This search covers 9 crystals of three elements. The target is a band gap of 0.95 eV, within 0.20 eV. revTPSS calculations in VASP are run for one candidate at a time. The geometries used here come from an earlier relaxation with r2SCAN+rVV10.

The known mean atomic mass of each candidate is given in the following table.

```
candidate          mean atomic mass (u)
CaH2O2 (P-3m1)                    14.82
GeSnO2 (P4mm)                     55.83
CdPbSe2 (P-6m2)                  119.39
AlBN2 (Pmm2)                      16.45
MgH2O2 (P-3m1)                    11.66
GeSb2S4 (R-3m)                    63.48
GePbC2 (P3m1)                     75.96
Ge2Sb2Te5 (P-3m1)                114.09
GeSb2S4 (I-4m2)                   63.48
```

Earlier results indicate a rule for crystals of three elements. Those with a higher mean atomic mass mostly show a smaller band gap. The search relies on this rule.

First, GePbC2 is calculated. The result is 0.00 eV. Too low, so we move to a lower mean atomic mass. The candidate is GeSnO2, at 55.83 u. The calculation yields 0.54 eV. The value is below the target. The next candidate needs a lower mean atomic mass. AlBN2 has 16.45 u and gives 2.71 eV. The search ends here without a match. The results so far and the search rule place the wanted crystal at a mean atomic mass between 16.45 u and 55.83 u. None of the untried candidates has a mean atomic mass in that range. The closest result was that of GeSnO2, at 0.54 eV.